Films that contain oxygen: identification of a crystal with a target ionisation energy

Target: an ionisation energy of 10.80 eV, within 0.20 eV. Candidates: 10 films that contain oxygen. Method: HISS in the unnamed plane-wave code, one candidate per run. Structures were taken from a prior relaxation with r2SCAN.

Values of band gap for each candidate, from earlier calculations, are listed below.

\begin{tabular}{lrrr}
\hline
candidate & crystal structure & film & band gap (eV) \\
\hline
AuO(110) & P2\_1/c & 7.8 Å & 1.0 \\
Cu2O(311) & Pn-3m & 3.8 Å & 1.9 \\
SiO2(101) & P4\_12\_12 & 8.2 Å & 8.4 \\
BiVO4(101) & I4\_1/a & 4.7 Å & 5.1 \\
Sr2FeO3(010) & Immm & 7.6 Å & 2.7 \\
V2O5(100) & Pmmn & 5.3 Å & 4.7 \\
NiAsO4(110) & I4\_1md & 13.2 Å & 2.0 \\
BaSrCa2Sb2O(100) & I4mm & 4.8 Å & 1.2 \\
Ba3IrO6(010) & C2/m & 6.0 Å & 2.8 \\
Mg4NiO5(100) & C2/m & 12.8 Å & 1.0 \\
\hline
\end{tabular}

For films that contain oxygen, earlier results indicate that a larger band gap mostly goes with a higher ionisation energy. The next candidate is chosen on this basis.

First run: Mg4NiO5(100), with an ionisation energy of 4.45 eV.

Since the value is below the target, BiVO4(101) is chosen next for its larger band gap of 5.1 eV. It yields 8.04 eV.

A linear estimate from the last two results gives a band gap of roughly 8.3 eV. The closest remaining candidate is SiO2(101) (8.4 eV), with a result of 10.68 eV.

The crystal therefore matches the target, and no further candidates are needed.